# Tuning the density of PtSi2 (fluorite) by adjusting the share of Si replaced by Ge

This search looks for the share of Si replaced by Ge that brings the density of PtSi2 (fluorite) to 10.36 g/cm³, with a tolerance of 0.08 g/cm³, using r2SCAN calculations run in the unnamed plane-wave code. Only the settings 0, 37.5, 62.5, 75 and 100 % were available for the runs.

Starting at 75 %, we obtain 9.98 g/cm³. Because the value lies below the target and the direction is not yet known, we add a run at 37.5 %. It yields 9.39 g/cm³. A straight line through the last two runs reaches the target at about 99 %. The nearest available setting is 100 %, which gives 10.38 g/cm³. This is within the tolerance of the target, so the search ends here.